A search through films with (010) faces for a given electron affinity

This search aims to find which of 11 films with (010) faces reaches an electron affinity of 6.7 eV, to within 0.1 eV. The calculations use PBE in VASP, one crystal after another. The structures themselves were not optimized in this step but had already been relaxed with LDA. What earlier calculations tell us about the band gap of the candidates is summarised in this table.

```json
[
  {"candidate": "TiSiO4(010)", "crystal structure": "Cmmm", "film": "9.4 Å", "band gap (eV)": 0.6},
  {"candidate": "GaAlAs2(010)", "crystal structure": "Cm", "film": "9.9 Å", "band gap (eV)": 1.4},
  {"candidate": "HfTiO4(010)", "crystal structure": "Pc", "film": "14.7 Å", "band gap (eV)": 2.7},
  {"candidate": "Ge5Te4S(010)", "crystal structure": "Cm", "film": "8.1 Å", "band gap (eV)": 0.6},
  {"candidate": "SnSiO4(010)", "crystal structure": "Cmmm", "film": "15.9 Å", "band gap (eV)": 1.7},
  {"candidate": "ScInN2(010)", "crystal structure": "Pmmn", "film": "9.0 Å", "band gap (eV)": 1.5},
  {"candidate": "Sc2TiSiO7(010)", "crystal structure": "Cm", "film": "4.3 Å", "band gap (eV)": 3.3},
  {"candidate": "MgZn2S3(010)", "crystal structure": "Cm", "film": "17.2 Å", "band gap (eV)": 2.7},
  {"candidate": "ZrO2(010)", "crystal structure": "P2_1/c", "film": "10.4 Å", "band gap (eV)": 1.9},
  {"candidate": "Ge2SiN4(010)", "crystal structure": "P2_1/m", "film": "7.5 Å", "band gap (eV)": 1.0},
  {"candidate": "Ta2O5(010)", "crystal structure": "Cmmm", "film": "12.9 Å", "band gap (eV)": 1.0}
]
```

Among films with (010) faces, the band gap and the electron affinity tend to move in opposite directions in earlier results, so a larger band gap points to a smaller electron affinity. This helps decide where to look.

For MgZn2S3(010), the first crystal tried, the result is 3.2 eV. That is too low, so the next candidate should have a smaller band gap: TiSiO4(010), with 0.6 eV. It gives 6.7 eV. This result is close enough to the target of 6.7 eV, which makes this crystal the one sought.